Which of 11 crystals that contain germanium has a band gap of 3.93 eV, within 0.10 eV? We answer this by calculating the band gap of one candidate after another with HSEsol in VASP 6.6.1. The calculations start from structures previously relaxed with PBE. For each candidate, the mean atomic mass is available in advance, as listed below.

| candidate | structure | mean atomic mass (u) |
|---|---|---|
| SiGeO4 | C2 | 27.45 |
| TiGe | zinc blende | 60.25 |
| SiGe2Sn | P-4m2 | 73.01 |
| Ge2Sb2Se5 | Cm | 87.07 |
| Mg4Si2GeSnN8 | P1 | 28.55 |
| CaZnGeSe3 | P-6 | 69.17 |
| Si2Ge | I-4m2 | 42.93 |
| Ge2BiSbTe5 | Cm | 123.78 |
| ZrHf2GeO8 | Pmm2 | 54.07 |
| Hf3GeO8 | Amm2 | 61.34 |
| Hf2GeSnO8 | Cmm2 | 56.36 |

Among crystals that contain germanium, a higher mean atomic mass mostly goes with a smaller band gap, according to earlier results. The search uses this trend. The first candidate is SiGe2Sn, with a calculated band gap of 0.36 eV. The value is too low. We therefore turn to SiGeO4, whose mean atomic mass is lower at 27.45 u, and obtain 5.64 eV. From the last two results, a linear estimate suggests a mean atomic mass of about 42.21 u. Among the remaining crystals, Si2Ge (42.93 u) is closest, and its value is 1.07 eV. A straight line through the two most recent results meets the target at a mean atomic mass near 33.24 u. The nearest remaining candidate, Mg4Si2GeSnN8 with 28.55 u, gives 3.93 eV. It is the crystal that was looked for, and the search ends here.